Minimum direct gap of As2Se3 (C2/m) as a function of pressure

Task: find the pressure that brings the minimum direct gap of As2Se3 (C2/m) to 0.62 eV (tolerance 0.01 eV). Method: MS-B86bl, program: VASP. The structures used here are those relaxed with HSE06+D3. The calculations are restricted to the settings 0, 1.5, 3 and 4.5 GPa.

The search begins at 0 GPa, where the value is 0.77 eV. The first run used a setting at one end of the range, and its value was too high. Only settings on one side remain, so the next run uses 1.5 GPa. It gives 0.70 eV. From the last two runs, a straight line puts the target near 3.2 GPa. Taking the closest setting, 3 GPa, gives 0.66 eV. A line through the last two points meets the target at about 4.5 GPa. The run at 4.5 GPa, the nearest setting, yields 0.62 eV. This meets the target 0.62 eV within the tolerance. The search ends, having taken four runs.